# Target degree of spin polarisation near the Fermi level: a search over crystals of two elements

Which of 13 crystals of two elements has a degree of spin polarisation near the Fermi level of 100.7 %, within 3.0 %? The degree of spin polarisation near the Fermi level is calculated one candidate at a time with RPBE in VASP 6.6.1.

Earlier calculations give the volume per atom for each candidate. These values are listed below.

| candidate | structure | volume per atom (Å³) |
|---|---|---|
| MnFe3 | P4/mmm | 11.5 |
| MnZn | CsCl type | 14.2 |
| AlCo | P4/nmm | 12.8 |
| FeSi | P6_3/mmc | 16.0 |
| FeSi | rock salt | 13.5 |
| CoSi | Pnma | 11.8 |
| CrN | rock salt | 9.2 |
| AlCo | R-3m | 12.7 |
| VO2 | rutile | 10.3 |
| CoRh | P4/mmm | 12.9 |
| ScNi5 | P6/mmm | 13.3 |
| CoSi | CsCl type | 11.0 |
| VO2 | P4_2/mnm | 10.2 |

Earlier data on crystals of two elements show a trend. A larger volume per atom mostly comes with a lower degree of spin polarisation near the Fermi level. MnFe3 is calculated first. The degree of spin polarisation near the Fermi level is 49.9 %. The value is below the target, so we pick a smaller volume per atom. VO2 (P4_2/mnm) has 10.2 Å³ and gives 99.5 %. This meets the target of 100.7 %. The search ends here.